**Search for the share of Ge replaced by Al that sets the lattice parameter a of Ge (diamond)**

At what share of Ge replaced by Al does the lattice parameter a of Ge (diamond) reach 5.7528 Å, within 0.0005 Å? Calculations with SevenNet-0 in SevenNet are used to answer this. Calculations are available only at 0, 3.12, 6.25 and 12.5 %.

We start at 12.5 %, which gives 5.7602 Å.

Settings on only one side remain after the first run, at an extreme setting, returned a value that is too high. Running 3.12 % next gives 5.7526 Å. This meets the target of 5.7528 Å within the tolerance, and no further runs are needed.